**Tuning the maximum atomic spin moment of HfCoSi (half-Heusler) by pressure**

The aim is to find the pressure at which HfCoSi (half-Heusler) has a maximum atomic spin moment of 0.24 μB, within 0.01 μB. Method: PBE in CP2K 2026.2. The available settings are 0, 3, 6 and 12 GPa, and no others can be run.

At 6 GPa the result is 0.20 μB. This falls short of the target. To find the direction, a second run is made at 0 GPa. The result is 0.29 μB. By a straight line through the last two points, the target lies at about 3.3 GPa. 3 GPa is the nearest setting and gives 0.24 μB. This is within the tolerance of the target, so the search ends.

The table below lists all runs in the order they were made.

\begin{tabular}{lr}
\hline
pressure (GPa) & max. spin moment of an atom (μB) \\
\hline
6 & 0.20 \\
0 & 0.29 \\
3 & 0.24 \\
\hline
\end{tabular}